At which share of Sn replaced by Pb does the lattice parameter a of CoSn2 (I4/mcm) reach 6.50 Å, within 0.02 Å? Calculations with PET-OMat-S in UPET 0.3.1 answer this. The choice of setting is limited to 0, 25, 50, 75 and 100 %.

The calculation at 75 % comes first. It gives 6.63 Å.
The result is too high. To find which way to go, the next run is at 50 %. It gives 6.55 Å.
Draw a straight line through the last two results. It meets the target near 34 %. So the next run is at 25 %, which gives 6.47 Å.
No setting meets the target. The settings 25 % and 50 % are neighbours, and 6.50 Å lies between their results. Neither is close enough. The nearest is 25 %, which gives 6.47 Å. Linear interpolation puts the target at about 34 %.